# Screening of crystals that contain chromium for a prescribed mean nearest-neighbour distance

Objective: identify which of 8 crystals that contain chromium has a mean nearest-neighbour distance of 2.5202 Å, within 0.0200 Å. The mean nearest-neighbour distance is calculated for one candidate at a time with PBE in Quantum ESPRESSO.

Known values of mean atomic mass for all candidates:

| candidate | mean atomic mass (u) |
|---|---|
| NbCrN (P4/nmm) | 53.0 |
| HfCrN2 (P4/mmm) | 64.6 |
| TiCr4CN4 (P3m1) | 32.4 |
| ZnCr2S4 (spinel) | 42.5 |
| Rb2NaCrF6 (Fm-3m) | 36.0 |
| CrSe (zinc blende) | 65.5 |
| CrGa2O4 (spinel) | 36.5 |
| TiCrSe3 (R3c) | 67.4 |

Earlier results for crystals that contain chromium show that those with a higher mean atomic mass mostly have a larger mean nearest-neighbour distance. This guides the choice of candidates.

Starting with Rb2NaCrF6, the calculation yields a mean nearest-neighbour distance of 2.2006 Å. Since the value falls short of the target, the search moves to a higher mean atomic mass. HfCrN2, at 64.6 u, gives 2.1883 Å. The result for HfCrN2 moved away from the target, contrary to the rule of thumb. Mean atomic mass therefore does not determine the outcome alone. The search continues. To raise the result, TiCrSe3 is chosen, whose mean atomic mass is higher (67.4 u). Its value is 2.5287 Å. The value lies within the tolerance around the target of 2.5202 Å, so this crystal is the one sought.